**Share of Ge replaced by Sn as a control parameter for the elastic constant C11 of GeI2 (R-3m)**

The aim was to identify the share of Ge replaced by Sn at which GeI2 (R-3m) has an elastic constant C11 of 28.2 GPa, within 0.4 GPa. To this end, rVV10 calculations were carried out with the unnamed code. The search is limited to the values 0, 25, 75 and 100 %, at which calculations can be performed.

A first run at 0 % gave 38.2 GPa. The first run sat at the edge of the available settings and exceeded the target. The search therefore moved inward to 25 %, where the result was 35.8 GPa. The result moved toward the target without reaching it. A run at 75 %, further in the same direction, gave 29.2 GPa. Since the previous change was insufficient though correct in direction, the next run was made further on, at 100 %, yielding 28.3 GPa. This result agrees with the target within the tolerance, so that no further runs were required.